The task is to find the pressure at which V (bcc) has a change in volume per atom of -5.30 %. A deviation of 0.20 % is allowed. Each run is a calculation with PBEsol, done in the unnamed code. The runs can be done at 4, 8, 12 and 16 GPa. No other settings are possible.

First, a run at 4 GPa. This gives -1.95 %. Step 2. The value from the first run is too high. That run used an end setting, so all remaining settings lie on one side of it. We take 8 GPa next. The result is -3.74 %.

A linear estimate from the last two runs gives about 11.5 GPa. The nearest available setting is 12 GPa. There we get -5.39 %. With -5.39 %, the run at 12 GPa meets the target. The search is over after three runs.